We vary the biaxial strain in the (0001) plane for Ga2Ge2Te5 (P-3m1). The goal is a density of 6.38 g/cm³, within 0.01 g/cm³. The calculations use rev-vdW-DF2 in VASP 6.6.1. Only a fixed set of settings is available. These are -1.6, -0.8, 0, +0.8 and +1.6 %.

The first run is at 0 %. It gives 6.28 g/cm³.

So far the result is too low. Since stretching a crystal usually lowers its density, we move to -0.8 %. The result is 6.33 g/cm³.

The last two runs give a linear estimate of about -1.60 %. The nearest available setting is -1.6 %. There we get 6.38 g/cm³.

The tolerance is met. The search took three runs in total.